At which biaxial strain in the (100) plane does Si3Ge5 (Pmm2) reach a volume per atom of 21.341 Å³, to within 0.050 Å³? This is settled by r2SCAN calculations run in GPAW 26.7.0. Of all possible settings, only -1.5, -0.75, 0, +0.75 and +1.5 % can be used in a run.

At +1.5 %, the first calculation returns 22.329 Å³. Because stretching a crystal usually gives it more volume, a value that is too high means stepping toward +0.75 %. Result: 22.063 Å³. A straight line through the last two runs reaches the target near -1.29 %. The nearest available setting is -1.5 %, which gives 21.307 Å³. Close enough to 21.341 Å³. Done after three runs.